# Mean nearest-neighbour distance of Sc4InN5 (C2/m) as a function of biaxial strain in the (001) plane

The target is a mean nearest-neighbour distance of 2.2080 Å ± 0.0006 Å for Sc4InN5 (C2/m). The required biaxial strain in the (001) plane is found from PBEsol runs in Quantum ESPRESSO 7.5. Calculations are available only at -1, 0, +1 and +2 %.

The run at +2 % returns 2.2118 Å. The value is too high. Since stretching a crystal usually moves its atoms apart, the next setting is +1 %, which gives 2.2103 Å. A linear estimate from the last two runs points to about −0.5 %. We run the nearest setting, −1 %, and obtain 2.1991 Å. With the target enclosed by −1 % and +1 %, the next run is at 0 %. The result is 2.2079 Å. The result lies within tolerance, so the search stops after four runs. Interpolated, the setting for exactly 2.2080 Å is about +0.04 %.